For MgZnO2 (P-4m2), the biaxial strain in the (001) plane is changed until the mean nearest-neighbour distance comes to 1.988 Å, within 0.001 Å. Method: PBE. Program: the unnamed code. Runs are available only at -1.5, -0.75, 0, +0.75 and +1.5 %.

The first run is at 0 %. It gives 1.991 Å. The value so far is too high. Since stretching a crystal usually moves its atoms apart, the next setting is -1.5 %. It gives 1.985 Å. By a straight line through the last two results, the target lies near -0.75 %. So the next run is at -0.75 %. It gives 1.988 Å. 1.988 Å at -0.75 % is close enough to 1.988 Å. The search ends after three runs.